The minimum direct gap of Cd4Hg2SeS5 (P3m1) should come to 0.48 eV, within 0.02 eV. I searched for the biaxial strain in the (11-20) plane that does this, using r2SCAN in the unnamed plane-wave code. The calculations can only be done at 0, +1.5, +3 and +4.5 %, so those are the values to pick from.

The starting point was +4.5 %, which gave 0.21 eV. Since the first setting sits at the edge of the range and fell short, only one direction is open. I ran +1.5 % next. The result is 0.49 eV. This lies within the tolerance of the target. The search took two runs.